## Searching films that contain tin for a target surface energy

The question is which of 11 films that contain tin has a surface energy of 0.43 J/m², within 0.04 J/m². The surface energy is calculated with PBE in CP2K 2026.2, one candidate at a time.

The table below lists the mean nearest-neighbour distance of every candidate, taken from earlier calculations.

```
candidate       crystal structure    film  mean nearest-neighbour distance (Å)
SnPbSe2(11-20)               R-3m   4.3 Å                                2.814
Sn2SeS(11-20)                R-3m   8.4 Å                                2.722
SnSiO4(010)                  Cmmm   9.7 Å                                1.868
HfSnO4(001)                  P2/c  10.6 Å                                2.058
GeSn(100)                    Fmmm   8.2 Å                                2.751
PtSnS(001)                  P2_13   6.1 Å                                2.422
PtSn4(001)                   Ccce  13.1 Å                                2.749
SnS(010)                     Pnma   4.0 Å                                2.581
SnO2(100)                  rutile  12.1 Å                                2.081
LaPdRuSn2(100)              I-4m2   8.9 Å                                2.702
SnPbTe2(11-20)               R-3m   4.6 Å                                3.023
```

Within films that contain tin, those with a larger mean nearest-neighbour distance have mostly shown a lower surface energy in earlier results, and the selection follows this rule. The search opens with SnSiO4(010), at 1.18 J/m². The next candidate, SnS(010), has a larger mean nearest-neighbour distance of 2.581 Å, chosen because the last result was too high. Its result is 0.25 J/m². Following a straight line through the two latest results, the target lies at a mean nearest-neighbour distance near 2.443 Å, so PtSnS(001) (2.422 Å), the nearest remaining candidate, is tried and gives 0.43 J/m². This crystal meets the target of 0.43 J/m², so the search ends after three runs.